**Selecting by band gap among crystals of space group Pm that contain phosphorus**

My question here is which of 11 crystals of space group Pm that contain phosphorus reaches a band gap of 0.64 eV, with a tolerance of 0.06 eV. I answered it by calculating candidates one after another with PBE in Quantum ESPRESSO. I did not relax the structures with the method used for the properties but beforehand, with PBEsol.

The following table shows the mean atomic mass for each candidate, known in advance.

| candidate | mean atomic mass (u) |
|---|---|
| Al3Ga4InP8 | 45.15 |
| Ga5InAs3P3 | 65.09 |
| MnFe3Co4P4 | 48.51 |
| Li6AsPO8 | 17.22 |
| AlGaAsP | 50.65 |
| Co4W4B2AsP | 91.55 |
| SbP3 | 53.67 |
| Al3GaSbAs2P | 56.66 |
| Al2In4SbP5 | 65.82 |
| GaInP2 | 61.62 |
| AlGa4In3P8 | 56.13 |

Among crystals of space group Pm that contain phosphorus, a higher mean atomic mass has mostly gone together with a smaller band gap in earlier results, and I let this guide my choice.

The first candidate is GaInP2, with a band gap of 0.90 eV.

The result is above the target. Moving to a higher mean atomic mass, I took Ga5InAs3P3, at 65.09 u, which gives 0.66 eV.

The search is over: this is the crystal that meets the target of 0.64 eV.